### Cd4SiSnO8 (P2/m): pressure required for a target mean nearest-neighbour distance

At what pressure does the mean nearest-neighbour distance of Cd4SiSnO8 (P2/m) come to 2.0374 Å, within 0.0010 Å? This is settled by calculations with LAK in VASP 6.6.1. No settings other than 0, 1.5, 3, 4.5 and 6 GPa were accessible to the calculations.

A first calculation at 4.5 GPa gives 2.0331 Å.

It is known that pressure usually brings the atoms closer together. As the current value is too low, the next run uses 1.5 GPa and gives 2.0427 Å.

A linear estimate from the last two runs puts the target near 3.2 GPa. The closest setting available is 3 GPa, which gives 2.0377 Å.

The result meets the target of 2.0374 Å within the tolerance, so the search stops here.